## Following the mean nearest-neighbour distance of TiO2 (I4_1/amd) as the share of Ti replaced by Sn changes, up to the target value

The question here is at which share of Ti replaced by Sn the mean nearest-neighbour distance of TiO2 (I4_1/amd) reaches 1.941 Å, within 0.003 Å, and we answer it with r2SCAN calculations in the unnamed plane-wave code. Now, runs can be done at 0, 25, 50, 75 and 100 %, but not at any other setting.

Beginning at 50 %, the result is 1.986 Å.

That is too high, and from a single run we can't tell which way to move, so the second run goes at 25 %. It gives 1.940 Å.

That is within the tolerance of the target, so the search stops here.

Between the runs, an interpolation puts the exact value of 1.941 Å at about 25.5 %.